**Tuning the effective hole mass of SrSe (rock salt) through the share of Se replaced by S**

The task is to find the share of Se replaced by S at which SrSe (rock salt) has an effective hole mass of 0.502 mₑ, to within 0.005 mₑ, using calculations with r2SCAN in VASP 6.6.1. Keep in mind that runs are available only at 0, 25, 50, 75 and 100 %, so the answer has to be one of these values.

The first calculation, at 75 %, yields 0.527 mₑ.

The value lies above the target. Since one run does not show the direction, we try 50 % next, which gives 0.502 mₑ.

That is close enough to the target of 0.502 mₑ, and the search stops after two runs.